We want to find the biaxial strain in the (0001) plane at which Sn3PO4F3 (R3) has a density of 4.111 g/cm³, within 0.007 g/cm³. The runs are done with PBE in Quantum ESPRESSO. Keep in mind that calculations are available only at -1, -0.5, 0, +0.5 and +1 %, so the answer has to be one of these settings.

The calculation at 0 % comes out at 4.069 g/cm³. So far the result is too low. Recall that stretching a crystal usually lowers its density. Following that, we try -1 % next and obtain 4.146 g/cm³. The linear estimate through the last two runs is about -0.55 %. At -0.5 %, the nearest setting available, the result is 4.107 g/cm³. That is close enough to the target of 4.111 g/cm³, and the search ends after three runs.